## A target density among crystals of the WC type

Calculations with PBEsol in VASP search 12 crystals of the WC type for a density of 3.980 g/cm³, within 0.400 g/cm³. One candidate is calculated at a time.

The table below gives the known mean atomic mass of every candidate.

```
candidate  mean atomic mass (u)
AlSn                       72.8
TiS                        40.0
PtSe                      137.0
IrOs                      191.2
IrB                       101.5
YSc                        66.9
ZnIr                      128.8
AgRh                      105.4
NbP                        61.9
HfS                       105.3
TaSb                      151.4
MnZn                       60.2
```

The search was guided by earlier results for crystals of the WC type. In these, the density is mostly higher where the mean atomic mass is higher. The search begins with AlSn, which gives 4.982 g/cm³. The value is too high. The search moves to a lower mean atomic mass. YSc, with 66.9 u, gives 4.055 g/cm³. This is the crystal that was looked for. No further crystals were checked.